We search for the biaxial strain in the (0001) plane that sets the minimum direct gap of LaLuO3 (P3m1) to 6.02 eV within 0.02 eV. Each run uses HSE06@PBE in GPAW 26.7.0. The geometries come from an earlier relaxation with PBE. Calculations are available only at -1.2, 0, +1.2 and +2.4 %.

We start at −1.2 %. This gives 6.16 eV. Starting from the end of the range gives a value that exceeds the target. All remaining settings lie on one side. The next choice is 0 %, giving 6.07 eV. Fitting a straight line to the last two points gives roughly +0.7 %. The nearest setting we can use is +1.2 %. It returns 5.99 eV. The target of 6.02 eV lies between the results for 0 % and +1.2 %. These are neighbouring settings. Neither result lies within the tolerance. The closest is +1.2 %, with 5.99 eV. Linear interpolation reaches the target at about +0.8 %.